A screen of crystals that contain silicon for a chosen volume per atom

Calculations with r2SCAN in VASP, performed for one candidate at a time, were used to find which of 14 crystals that contain silicon has a volume per atom of 7.948 Å³, within 0.500 Å³.

Known values of the mean atomic mass for all candidates are given in the following table.

```
candidate    structure  mean atomic mass (u)
SiGeO4            Pmma                 27.45
HfSiCN              Cm                 58.15
CoPtSi2         Pmc2_1                 77.55
SiC3             P-4m2                 16.03
CoNiSi        P6_3/mmc                 48.57
Si3Sn4C           Pmm2                 71.39
HfTiSi4           Amm2                 56.45
Mg2TiSiO6          R-3                 22.06
HfSi2SnO8         P2/m                 40.11
SrLaAuSi3         Amm2                 84.63
CoSi         NiAs type                 43.51
Ti3Co3Si2Sn      P-62m                 55.03
ZrMoSi            Pnma                 71.75
TiSi         rock salt                 37.98
```

For crystals that contain silicon, earlier results indicate that the volume per atom is mostly larger where the mean atomic mass is higher. This served as a guide in the search. We began with CoPtSi2, whose volume per atom comes out as 13.194 Å³. Being too high, the value calls for a lower mean atomic mass. For HfTiSi4, with 56.45 u, the result is 15.216 Å³. For HfTiSi4, the value departs from the target despite the rule of thumb, showing that the mean atomic mass is not all that matters. We proceeded with the search. Next, SiGeO4 was chosen for its lower mean atomic mass of 27.45 u, since the previous value was too high. It yields 18.742 Å³. The result for SiGeO4 moved away from the target, contrary to the rule of thumb, so the mean atomic mass is evidently not the only factor. The search continues. With the value above the target, we turned to SiC3, whose mean atomic mass is lower at 16.03 u, giving 7.999 Å³. Accordingly, this is the crystal being sought, found after four runs.